The question here is at which strain along [1-100] under uniaxial stress the mean nearest-neighbour distance of GaAlP2 (R3m) reaches 2.3560 Å, to within 0.0020 Å. We answer it with PBE calculations in VASP. We can run calculations at -3, -1.5, 0, +1.5 and +3 % and at no other settings.

The search begins with a run at 0 %, giving 2.3825 Å. So far the result is too high, and we know that stretching a crystal usually moves its atoms apart. That points to −1.5 % as the next setting. It gives 2.3688 Å. On a straight line through the two most recent points, the target would be met at about −2.9 %. The closest available setting, −3 %, gives 2.3552 Å. That is close enough to the target of 2.3560 Å, and the search stops after three runs.